**Finding the biaxial strain in the (100) plane that gives Hf3TiO8 (P2/m) a target mean nearest-neighbour distance**

We run Quantum ESPRESSO with PBE at several values of the biaxial strain in the (100) plane until the mean nearest-neighbour distance of Hf3TiO8 (P2/m) lies within 0.0005 Å of 2.0532 Å. We restrict the calculations to the settings -0.5, 0, +0.5 and +1 %, since the setup admits no others.

The first run, at 0 %, gives 2.0469 Å. So far the value is too low. We know that stretching a crystal usually moves its atoms apart. The next run therefore uses +1 % and returns 2.0534 Å. That meets the tolerance, so no further run is needed. The runs bracket 2.0532 Å, and interpolation places it at approximately +0.969 %.